Among 11 films with (11-20) faces, a crystal with an electron affinity of 4.13 eV within 0.04 eV is sought. The electron affinity is obtained for one candidate after another from PBE calculations in GPAW 26.7.0. Earlier calculations provide the band gap for each candidate. These values are given in the following table.

```json
[
  {"candidate": "Mg2ZnCdO4(11-20)", "crystal structure": "P3m1", "film": "6.7 Å", "band gap (eV)": 1.7},
  {"candidate": "AlGa2As3(11-20)", "crystal structure": "P3m1", "film": "4.1 Å", "band gap (eV)": 1.7},
  {"candidate": "Ge3C(11-20)", "crystal structure": "P6_3mc", "film": "7.3 Å", "band gap (eV)": 0.2},
  {"candidate": "Li3P(11-20)", "crystal structure": "P6_3/mmc", "film": "8.5 Å", "band gap (eV)": 0.9},
  {"candidate": "CrAuO2(11-20)", "crystal structure": "R-3m", "film": "9.1 Å", "band gap (eV)": 0.4},
  {"candidate": "GaInP2(11-20)", "crystal structure": "P3m1", "film": "4.0 Å", "band gap (eV)": 2.0},
  {"candidate": "Li2Zn2AsP(11-20)", "crystal structure": "R3m", "film": "4.1 Å", "band gap (eV)": 1.5},
  {"candidate": "AlInP2(11-20)", "crystal structure": "–", "film": "8 Å, P at the surface", "band gap (eV)": 1.5},
  {"candidate": "MgZnO2(11-20)", "crystal structure": "R-3m", "film": "4.6 Å", "band gap (eV)": 0.2},
  {"candidate": "Li2NbBiO6(11-20)", "crystal structure": "R-3", "film": "7.9 Å", "band gap (eV)": 0.8},
  {"candidate": "Al2SbP(11-20)", "crystal structure": "R3m", "film": "4.1 Å", "band gap (eV)": 1.9}
]
```

The selection relies on a trend seen in earlier results for films with (11-20) faces: those with a larger band gap mostly have a smaller electron affinity.

The search begins with Li2Zn2AsP(11-20). Its electron affinity is calculated as 2.61 eV. With the result too low, a candidate with a smaller band gap is selected, namely CrAuO2(11-20) at 0.4 eV. It yields 4.02 eV. Since the result falls short of the target, the next candidate should have a smaller band gap. This is Ge3C(11-20) (0.2 eV), which gives 4.10 eV. The search is therefore complete, with this crystal as the result after three runs.